We want the share of P replaced by Sb at which Al5As2P3 (Imm2) has a lattice parameter b of 20.9965 Å, with a tolerance of 0.0500 Å. Each run is a PET-MAD-S 1.6 calculation in UPET 0.3.1. For this question, the set of allowed settings is fixed: 0, 33.3, 66.7, 83.3 and 100 %.

Starting at 100 %, the calculation gives 21.1509 Å. The result of the first run, made at the edge of the range of settings, was above the target. This leaves settings on one side only. Of these, 83.3 % is run next, with the result 20.8969 Å. Settings 83.3 % and 100 % bracket the target of 20.9965 Å, yet both results lie outside the tolerance, and no setting exists between them. The best available result is therefore 20.8969 Å, obtained with 83.3 %. Drawing a straight line between the two results gives about 90 % as the point where the target would be reached.